The minimum direct gap of crystals of space group Pm and selection of a candidate with the target value

Among 11 crystals of space group Pm, the one with a minimum direct gap of 0.558 eV, within 0.060 eV, was sought. The minimum direct gap was calculated for one candidate at a time at the LDA level with GPAW 26.7.0. The crystal structures had been relaxed beforehand with rev-vdW-DF2.

The following table gives the known mean atomic mass for each candidate.

```
candidate    mean atomic mass (u)
Ge4TeSe3                     81.9
WSiP2O8                      33.5
Sn8Te2Se3S3                  96.1
Ge2BiSb3Te8                 124.3
WSiAs2O8                     40.8
W3MoTe4Se4                  122.8
WSiBi2O8                     63.2
Ge3SnAsS2Cl                  63.9
GeSb2Te3Se                  111.1
WSiSb2O8                     48.6
W2Mo2Te7S                   123.7
```

For crystals of space group Pm, earlier results indicate that the minimum direct gap is mostly smaller when the mean atomic mass is higher. This relation was applied in selecting the candidates.

The first candidate was Ge2BiSb3Te8, for which a minimum direct gap of 0.305 eV was obtained.

A crystal with a lower mean atomic mass was required, since the result was too low. For GeSb2Te3Se, with 111.1 u, the calculation yielded 0.320 eV.

The value being below the target, the next candidate was Sn8Te2Se3S3, which has a lower mean atomic mass (96.1 u). It gave 0.441 eV.

A straight line through the last two results put the target at a mean atomic mass of about 81.6 u. Of the candidates left, Ge4TeSe3 came nearest, at 81.9 u, and gave 0.557 eV.

With this value, the crystal sought was found, and no further candidates were examined.